## Finding a target density of states near the Fermi level among crystals that contain titanium

Which of 11 crystals that contain titanium has a density of states near the Fermi level of 0.35 states/eV per atom, within 0.03 states/eV per atom? I calculated the density of states near the Fermi level with PBEsol in VASP 6.6.1, one candidate at a time. The table below lists the mean nearest-neighbour distance of each candidate, taken from earlier calculations.

| candidate | structure | mean nearest-neighbour distance (Å) |
|---|---|---|
| TiNi2Sb | P6_3/mmc | 2.50 |
| TiCu4Ir | F-43m | 2.49 |
| TiAlCoNi | Pmmm | 2.48 |
| Zr3TiN4 | Cmmm | 2.22 |
| TiAl2BiO6 | P4/mmm | 1.97 |
| TiFe2BiO6 | C2/m | 1.85 |
| TiCuO2 | R-3m | 1.90 |
| Ti2W | I4/mmm | 2.69 |
| ZrTiMo2Si4 | Pm | 2.51 |
| TiCo3Ru3Mo | P4mm | 2.54 |
| TiAl6Co | P-6m2 | 2.50 |

Among crystals that contain titanium, earlier results show that those with a larger mean nearest-neighbour distance mostly have a higher density of states near the Fermi level. I used this to guide the choice.

The first candidate is TiCo3Ru3Mo, and its density of states near the Fermi level comes out as 1.14 states/eV per atom. Since the result is too high, the next candidate has a smaller mean nearest-neighbour distance. I chose TiAl2BiO6 (1.97 Å), which gives 0.28 states/eV per atom. Too low, so I looked for a larger mean nearest-neighbour distance and took Zr3TiN4 (2.22 Å). The result is 0.39 states/eV per atom. Outcome of the search: no crystal found. Judging from the results and the rule I followed, the mean nearest-neighbour distance of the wanted crystal should lie between 1.97 Å and 2.22 Å, yet no remaining candidate has a value there. Closest result: Zr3TiN4, 0.39 states/eV per atom.